**Searching among aluminium-doped crystals for a given maximum gap near the Fermi level**

Calculations with r2SCAN+D3(BJ) in the unnamed plane-wave code are used to search 10 aluminium-doped crystals for one whose maximum gap near the Fermi level comes to 1.3 eV, allowing a deviation of 0.1 eV, with one candidate calculated at a time. Earlier calculations have already provided the distance to the site's neighbours for every candidate, and these values are collected below.

```
candidate  crystal structure                      defect  mean distance to neighbours (Å)
Cd4Te3S                 Pmm2  Al-doped, cell of 32 atoms                             2.64
Si2SnC3                   Cm  Al-doped, cell of 24 atoms                             2.02
GaInO3              P6_3/mmc  Al-doped, cell of 40 atoms                             1.98
SnF4                  I4/mmm  Al-doped, cell of 25 atoms                             1.82
Mg3Zn2O5                R-3m  Al-doped, cell of 70 atoms                             1.96
As2Te3                  C2/m  Al-doped, cell of 30 atoms                             2.70
Mg2SiGeN4               P2_1  Al-doped, cell of 32 atoms                             1.91
GeS2                    Ibam  Al-doped, cell of 36 atoms                             2.26
Y3Sc4N7                  R3m  Al-doped, cell of 42 atoms                             2.24
YGaO3                 P6_3cm  Al-doped, cell of 30 atoms                             1.90
```

For aluminium-doped crystals, earlier results indicate that a larger distance to the site's neighbours mostly comes with a smaller maximum gap near the Fermi level. This relation is used to direct the search.

The first candidate is Al-doped Mg2SiGeN4, and its maximum gap near the Fermi level is calculated to be 3.7 eV. The result is too high, so a candidate with a larger distance to the site's neighbours is needed, and Al-doped Y3Sc4N7, at 2.24 Å, gives 0.4 eV. The result is too low, so a candidate with a smaller distance to the site's neighbours is needed, and Al-doped Si2SnC3, at 2.02 Å, gives 1.3 eV. The search therefore ends with this crystal, which matches the target of 1.3 eV after three runs.